Among 16 crystals of four elements, one with a formation energy of −3.383 eV/atom, within 0.100 eV/atom, is sought. Candidates are calculated one at a time with r2SCAN in the unnamed plane-wave code. Known values of mean nearest-neighbour distance from earlier calculations:

```
candidate    structure  mean nearest-neighbour distance (Å)
ZrHfSiGe        P4/mmm                                 2.70
Ga6Sb4AsP           Cm                                 2.49
Th2SiGeO8        I-4m2                                 1.81
SrTi2PbO6       P4/mmm                                 2.12
LiScAuSn         F-43m                                 2.89
TaMoCS            P3m1                                 2.30
Ti12In2SiSn      P-6m2                                 2.85
Al3CoNiPt         P4mm                                 2.50
La2Si3N4O3     P-42_1m                                 1.81
Ni2Ir2SiGe        P4mm                                 2.35
ZnSnAsP             Cc                                 2.44
Na2Mg2SbP           Cm                                 2.72
Mg2ZnSe2S        I-4m2                                 2.47
Si4GeSnN8           Pm                                 1.76
LaLuAl2O6        I-42m                                 1.99
La2ZnAg2Sn          Pc                                 2.83
```

Earlier results for crystals of four elements show that those with a larger mean nearest-neighbour distance mostly have a higher formation energy. This guides the choice.

Calculated first, Mg2ZnSe2S gives −1.313 eV/atom. This is above the target. A candidate with a smaller mean nearest-neighbour distance should help, and Th2SiGeO8 has one, at 1.81 Å. Its result is −3.319 eV/atom. This is the crystal that was looked for, and the search ends.